Task: find the biaxial strain in the (001) plane at which YBiSbBrO4 (I4/mmm) has a volume per atom of 16.37 Å³ ± 0.02 Å³, using PBEsol in the unnamed plane-wave code. Calculations are limited to the settings -0.75, 0, +0.75 and +1.5 %.

We start at +1.5 % and obtain 16.65 Å³. The value so far is too high. Since stretching a crystal usually gives it more volume, the next setting is 0 %, which gives 16.36 Å³. The result is close enough to 16.37 Å³, and the search ends here. For exactly 16.37 Å³, interpolation between the runs suggests about +0.052 %.